### Which of the crystals that contain cobalt has the wanted volume per atom

The task was to find a crystal with a volume per atom of 14.494 Å³, within 0.200 Å³, among 9 crystals that contain cobalt. Calculations used PBE in VASP, one crystal after another. The mean atomic mass was already known for every candidate. It is listed below.

| candidate | structure | mean atomic mass (u) |
|---|---|---|
| ErTmCo2As2 | P6_3/mmc | 101 |
| Al3Co2Ni | P-3m1 | 43 |
| CoCu3Ag | Imm2 | 71 |
| Co2RhIr | Pmm2 | 103 |
| HoCoNiSb2 | P4/nmm | 105 |
| Fe3Co2Ni | P2/m | 57 |
| CoPtGe2 | Pmc2_1 | 100 |
| LaCo5 | P6/mmm | 72 |
| CoRu3Si8 | R-3m | 49 |

Earlier results for crystals that contain cobalt showed a pattern. Those with a higher mean atomic mass mostly had a larger volume per atom. This guided the choice.

1. A first calculation on Fe3Co2Ni gave a volume per atom of 11.486 Å³.
2. The value fell short, so we moved to a higher mean atomic mass. LaCo5, at 72 u, gave 14.484 Å³.

This was the crystal we were looking for. The search stopped.